The aim is to find the pressure that brings the minimum direct gap of CdS (wurtzite) to 0.942 eV, with a tolerance of 0.008 eV. Runs were done with rev-vdW-DF2 in CP2K 2026.2. It should be kept in mind that calculations are possible at 0, 1, 2, 3 and 4 GPa and at no other settings.

The first run, at 0 GPa, gives 0.927 eV. 2 GPa was taken next, giving 1.008 eV. This follows because the first run, made at an extreme setting, was too low, so only settings on one side were left. The target is bracketed by 0 GPa and 2 GPa. At 1 GPa, which lies between them, 0.969 eV is obtained. Neither 0 GPa nor 1 GPa gives a result within tolerance, although the target of 0.942 eV lies between them and no setting exists in between. The nearer of the two is 0 GPa, at 0.927 eV. Interpolating linearly, the target would be reached at about 0.4 GPa.